Tuning the mean nearest-neighbour distance of LaAgSO (P3m1) through the strain along [1-100] under uniaxial stress

The aim of this part of the work was to locate the strain along [1-100] under uniaxial stress for which the mean nearest-neighbour distance of LaAgSO (P3m1) equals 2.3990 Å within a tolerance of 0.0005 Å. The calculations were carried out with PET-OMAD-S in UPET 0.3.1. Since runs are possible only at 0, +1.2, +2.4 and +3.6 %, the answer is restricted to these values.

An initial calculation at 0 % yields 2.4091 Å. With the first run at the edge of the range giving too high a value, the search could continue in one direction only, and the run at +1.2 % then gave 2.4076 Å.

The direction of the last step was correct, but its size was insufficient. A run further along, at +2.4 %, gives 2.4035 Å. Drawing a straight line through the last two points suggests that the target is reached at roughly +3.7 %. At the nearest available setting, +3.6 %, the calculation yields 2.3987 Å. This value lies within the tolerance, so the search was complete after four runs.